## Finding the share of As replaced by P at which CaAgAs (P-62m) reaches the wanted formation energy

We want to know at which share of As replaced by P the formation energy of CaAgAs (P-62m) comes to -0.780 eV/atom, give or take 0.001 eV/atom. The calculations were done with SevenNet-0 in SevenNet. I should say that runs are possible at 0, 33.3, 66.7 and 100 % and at nothing in between.

Starting at 33.3 %, the result was -0.765 eV/atom. This is above the target, but a single run doesn't show which way to move. A second run at 66.7 % gave -0.757 eV/atom. That step went the wrong way, so the next run was at 0 %, on the other side. It gave -0.780 eV/atom. This result is close enough to -0.780 eV/atom, so no further runs are needed. The search took three runs in total.